# A density of states near the Fermi level to order: picking from crystals of space group I4/mmm

Which of 13 crystals of space group I4/mmm has a density of states near the Fermi level of 0.61 states/eV per atom, within 0.03 states/eV per atom? To find out, the density of states near the Fermi level is calculated with HISS in the unnamed code, one candidate at a time.

The table shows the mean nearest-neighbour distance for every candidate, taken from earlier calculations.

| candidate | mean nearest-neighbour distance (Å) |
|---|---|
| Zr3C2N | 2.3088 |
| VMo2 | 2.6478 |
| MgZr3 | 3.1391 |
| TiNb2CN2 | 2.1014 |
| CuPt2 | 2.6617 |
| Hf3C2N | 2.2837 |
| LiAu8 | 2.8462 |
| TaNb6 | 2.8464 |
| Sc2Ga4FeGe2 | 2.5520 |
| Nb2VCN2 | 2.0673 |
| Zr3Ag | 3.0425 |
| Ir | 2.6216 |
| Nb2W | 2.7739 |

Earlier results for crystals of space group I4/mmm show that those with a larger mean nearest-neighbour distance mostly have a higher density of states near the Fermi level. This guides the choice of the next candidate. Calculated first, Nb2VCN2 yields a density of states near the Fermi level of 0.30 states/eV per atom. The value falls short, which calls for a larger mean nearest-neighbour distance. Next comes Zr3C2N, with 2.3088 Å, and it yields 0.16 states/eV per atom. The value for Zr3C2N moves the wrong way, showing that more than mean nearest-neighbour distance matters. The search carries on. Since the result is too low, the search turns to Nb2W, whose mean nearest-neighbour distance is larger at 2.7739 Å. Its result is 0.85 states/eV per atom. A linear estimate from the last two results points to a mean nearest-neighbour distance near 2.6121 Å. The closest remaining candidate is Ir, with 2.6216 Å, and its result is 0.54 states/eV per atom. A straight line through the last two results puts the target at a mean nearest-neighbour distance of about 2.6560 Å. Of the crystals left, CuPt2 comes nearest, at 2.6617 Å, and gives 0.59 states/eV per atom. This crystal meets the target, and the search stops here.